### Search over biaxial strain in the (001) plane for a specified in-plane stress of SrO (rock salt)

At what biaxial strain in the (001) plane does SrO (rock salt) have an in-plane stress of −3.95 GPa, within 0.30 GPa? This is determined by calculation, using r2SCAN+D3(BJ)-ATM in the unnamed code. The settings that can be calculated are -1.6, -0.8, +0.8 and +1.6 %. Values in between cannot be run.

The initial run was made at +0.8 % and gave 1.62 GPa.

The value so far is too high. Since more stretching needs more tensile stress, the next setting is −0.8 %, on the side this indicates. It gives −1.80 GPa.

The last two runs, joined by a straight line, point to about −1.81 %. The run at −1.6 %, the nearest available, gives −3.81 GPa.

This meets the target of −3.95 GPa within tolerance. The search is complete after three runs.